For GaS (single layer), which biaxial strain in its plane gives a mean nearest-neighbour distance of 2.400 Å, within 0.002 Å? We answer this with calculations in the unnamed plane-wave code, using PBE. Runs are possible at 0, +1.2, +2.4 and +3.6 % and at no other settings.

The first run, at 0 %, gives 2.362 Å.

So far the result is too low. Given that stretching a crystal usually moves its atoms apart, the setting on the side indicated is +1.2 %, and it yields 2.375 Å.

Drawing a straight line through the last two results, we expect the target at about +3.5 %. The nearest setting we can use is +3.6 %. It gives 2.401 Å.

This is within the tolerance of the target, and the search is complete.

For reference, the runs are gathered below in the sequence in which they were performed.

| strain (%) | mean nearest-neighbour distance (Å) |
|---|---|
| 0 | 2.362 |
| 1.2 | 2.375 |
| 3.6 | 2.401 |